Calculations with PBEsol in Quantum ESPRESSO are made, candidate by candidate, to find which of 11 crystals that contain potassium reaches an effective electron mass of 1.4 mₑ within 0.1 mₑ.

The minimum direct gap of each candidate is known from earlier calculations and is listed below.

| candidate | minimum direct gap (eV) |
|---|---|
| KScO2 (I4_1/amd) | 2.612 |
| K2Na2Cl2O (I4/mmm) | 1.175 |
| KAlAgF5 (Pmmm) | 3.193 |
| KLiTa2O6 (Cmmm) | 2.409 |
| KAlC2O6 (R-3) | 5.119 |
| KNbO3 (R3m) | 3.016 |
| KBaGeO3F (P-6m2) | 2.884 |
| KZr2BiO6 (P4/mmm) | 2.587 |
| CsKS (half-Heusler) | 2.614 |
| KAl2TlF8 (Cmmm) | 5.851 |
| KLa2TaO6 (P2_1/c) | 4.139 |

Among crystals that contain potassium, a larger minimum direct gap has mostly gone with a larger effective electron mass in earlier results. The choice of candidate is guided by this.

1. The first candidate is KScO2, with a calculated effective electron mass of 0.8 mₑ.
2. With the result too low, KAlC2O6 is calculated next, as its minimum direct gap of 5.119 eV is larger. The value obtained is 1.3 mₑ.

The target of 1.4 mₑ is met, so this is the crystal that was looked for.